Si4Ge2SnC3 (P3m1): finding the pressure that gives the wanted volume per atom

This search looks for the pressure giving Si4Ge2SnC3 (P3m1) a volume per atom of 14.1 Å³, with a tolerance of 0.1 Å³. Each run is a PBEsol calculation in VASP. Worth bearing in mind that runs are limited to 0, 2.5, 5 and 10 GPa.

First run at 0 GPa: 15.2 Å³.

Current result too high. Physically, pressure lowers the volume per atom. That points towards 5 GPa, which returns 14.7 Å³.

The last two runs, joined by a straight line, point to roughly 11.0 GPa. Running at 10 GPa, the nearest available, gives 14.1 Å³.

Inside the tolerance, so no further runs are needed. Three runs in all.